What thickness of a film with (11-20) faces gives Al2InN3 (P3m1) the surface energy we are after

The question is simple: for which thickness of a film with (11-20) faces does the surface energy of Al2InN3 (P3m1) come to 1.631 J/m², within a margin of 0.006 J/m²? Calculations with PBE in SIESTA supply the answer. The choice is limited, as the calculations can be carried out only at 4.9, 6.5, 8.1 and 9.8 Å.

Starting at 4.9 Å, we obtain 1.776 J/m². The search began at an extreme setting, and the result came out too high. That leaves settings on one side only. Trying 8.1 Å next gives 1.612 J/m².

Because the target falls between the results for 4.9 Å and 8.1 Å, the next setting is 6.5 Å, which lies between them. It gives 1.628 J/m². That is within the tolerance, so the search stops here.